We require a crystal, from 15 crystals that contain titanium, whose density of states near the Fermi level is 0.22 states/eV per atom (tolerance 0.03 states/eV per atom). Each candidate is calculated in turn with VASP at the PBE level. Earlier calculations give the following values of volume per atom for the candidates.

| candidate | volume per atom (Å³) |
|---|---|
| ZrTi2MoC4 (C2/m) | 10.9 |
| Ti4C3N (Pm-3m) | 10.0 |
| TiNbAl2 (R-3m) | 17.1 |
| TiInCN (P4/mmm) | 11.9 |
| TiTaRu2 (P-6m2) | 15.6 |
| KTiS2 (R-3m) | 21.1 |
| HfTi2VSi4 (Pmmm) | 15.0 |
| CeTiSO2 (P4/mmm) | 15.1 |
| Zr2TiC3 (P-3m1) | 12.1 |
| HfTiC2 (P4/mmm) | 11.5 |
| TiTaPb2O6 (Pmm2) | 13.1 |
| CaTiBePb2 (P4/nmm) | 23.7 |
| CaTiPd4P4 (C2/m) | 16.1 |
| Hf2Ti3N5 (R-3m) | 10.5 |
| Hf2TiTaN4 (Cmmm) | 11.0 |

Past results for crystals that contain titanium suggest that a larger volume per atom mostly means a higher density of states near the Fermi level, and this is used to guide the search. HfTi2VSi4 was calculated first and gives 0.61 states/eV per atom. Since the value is too high, the search moves to a smaller volume per atom and takes Ti4C3N (10.0 Å³), which yields 0.23 states/eV per atom. The result lies within tolerance of the target of 0.22 states/eV per atom, so the search closes with this crystal.